### Candidates from crystals that contain selenium with a prescribed effective hole mass

Which of 10 crystals that contain selenium has an effective hole mass of 0.22 mₑ within 0.02 mₑ? To answer this, candidates were calculated one after another using PBEsol+SOC as implemented in GPAW 26.7.0. Prior to these calculations, the geometries were optimised with PBEsol. Earlier calculations provide the band gap for every candidate. These values are collected in the following table.

| candidate | structure | band gap (eV) |
|---|---|---|
| MgSe | rock salt | 1.6 |
| MgCd3Se2S2 | Cmm2 | 1.1 |
| Na2Se | antifluorite | 1.9 |
| GeSe2 | I-42d | 1.3 |
| MgScSe2I | I-4m2 | 1.6 |
| Mg2SeS | P3m1 | 2.6 |
| Cd2SeS | P3m1 | 0.5 |
| BaSe | rock salt | 1.6 |
| ZnCd3Se2S2 | Cmm2 | 0.7 |
| Zn2SeS | P3m1 | 1.3 |

For crystals that contain selenium, earlier calculations indicate that the effective hole mass is mostly larger where the band gap is larger. This relation informed the order in which candidates were examined.

The first calculation, for MgSe, yields an effective hole mass of 0.33 mₑ.

Being above the target, this result points to a smaller band gap. GeSe2, with 1.3 eV, was therefore calculated next and gives 0.35 mₑ.

Contrary to the expected trend, GeSe2 moves the result away from the target, so the band gap cannot be the sole guide. As the result exceeds the target, we turned to MgCd3Se2S2, whose band gap is smaller (1.1 eV). The calculated value is 0.30 mₑ.

The last two results, connected by a straight line, point to a band gap of around 0.8 eV. Of those remaining, ZnCd3Se2S2 lies nearest at 0.7 eV and yields 0.21 mₑ.

The search thus ends with this crystal, whose value agrees with the target of 0.22 mₑ within the tolerance.